Finding a crystal with the right density among crystals that contain sulfur

The question here is which of 12 crystals that contain sulfur has a density of 6.706 g/cm³, within 0.100 g/cm³. We calculate the density one candidate at a time with PET-MAD-S 1.6 in UPET 0.3.1. Here is the mean atomic mass of each candidate, known before the search starts.

```
candidate     structure  mean atomic mass (u)
CdCu2SnSe2S2         P1                    73
Mg5TeSe2S2         I4mm                    47
Pb2SeS3            Fmm2                    98
BaSrZr2S6         P-6m2                    60
Ta3VS10            Pmm2                    65
SnPb2S3          I4/mmm                   105
InHgAsS3             Cc                    81
SnPb3S4            C2/m                   109
LiTiS2            P-3m1                    30
GaAgSeS             P-4                    72
Zn4TeSe2S          Pmm2                    72
TaNb3S8            Cmmm                    60
```

For crystals that contain sulfur, earlier results suggest that a higher mean atomic mass mostly goes with a higher density. That tells us which candidate to try. Our first choice is SnPb3S4, and we get 6.859 g/cm³. Too high. SnPb2S3, whose mean atomic mass is 105 u, is lower in mean atomic mass and gives 6.666 g/cm³. That matches the target of 6.706 g/cm³, and we can stop after two runs.